Among 10 films that contain cadmium, one with an electron affinity of 3.73 eV to within 0.04 eV is sought. Candidates are calculated one after another, using PBE+D3(BJ) in SIESTA. Structural relaxation preceded the calculations and was carried out with PBEsol. The candidates and their band gap, known from earlier calculations, are as follows.

| candidate | crystal structure | film | band gap (eV) |
|---|---|---|---|
| CdHg4Te4Se(11-20) | R3m | 6.8 Å | 1.2 |
| Cd2AsBr(11-20) | P3m1 | 8.9 Å | 1.0 |
| MgCd4Se5(100) | I-4m2 | 6.4 Å | 1.8 |
| MgCdSe2(110) | I-42d | 6.4 Å | 2.3 |
| CdO(10-10) | wurtzite | 15.7 Å | 0.3 |
| CdSe(10-10) | wurtzite | 14.9 Å | 1.3 |
| Be2CdHgS4(11-20) | P3m1 | 7.5 Å | 2.1 |
| ZnCdHg4Se6(010) | Cm | 6.4 Å | 1.3 |
| MgZn2CdO4(010) | Cm | 6.6 Å | 1.6 |
| HgCdTe2(11-20) | P3m1 | 6.9 Å | 1.8 |

Among films that contain cadmium, a larger band gap has in earlier results mostly gone with a smaller electron affinity, and the choice is made accordingly.

The first candidate is CdO(10-10), with a calculated electron affinity of 5.28 eV. The result is too high. The next candidate therefore has a larger band gap: MgCd4Se5(100), at 1.8 eV, which gives 3.71 eV. With this result the target of 3.73 eV is met within the tolerance, and the search among the crystals ends here.